Target: a band gap of 0.362 eV for Si5Ge (Pm), within 0.010 eV. Setting to vary: shear strain between [010] and [001]. Each value is calculated with PBEsol in GPAW. Only 0, +1.2, +2.4 and +3.6 % can be used as settings.

The search begins at +2.4 %, where the value is 0.233 eV.

The value is too low. We do not yet know the direction, so we try +3.6 %. This gives 0.146 eV.

The change was in the wrong direction. We switch sides and run at +1.2 %. It gives 0.304 eV.

The linear estimate from the last two runs is about +0.3 %. We take 0 %, the closest available setting. The result is 0.357 eV.

Close enough. The search stops after four runs.

Below are all the runs from above. They appear in the order in which they were made.

| strain (%) | band gap (eV) |
|---|---|
| 2.4 | 0.233 |
| 3.6 | 0.146 |
| 1.2 | 0.304 |
| 0 | 0.357 |